Volume per atom of GaAs (wurtzite) and the strain along [0001] under uniaxial stress required for a given value

This entry determines, by calculations with MS2 in GPAW, the strain along [0001] under uniaxial stress that brings the volume per atom of GaAs (wurtzite) to 23.551 Å³ within 0.030 Å³. Results can be obtained at 0, +1.2, +2.4 and +3.6 % and at no other setting.

Starting at 0 %, one obtains 22.973 Å³.
It is known that stretching a crystal usually gives it more volume. With the current value too low, the appropriate next setting is therefore +2.4 %, giving 23.339 Å³.
The straight line through the two most recent results meets the target at about +3.8 %. The nearest possible setting is +3.6 %, and it gives 23.533 Å³.
That result lies within the tolerance, and the search is complete.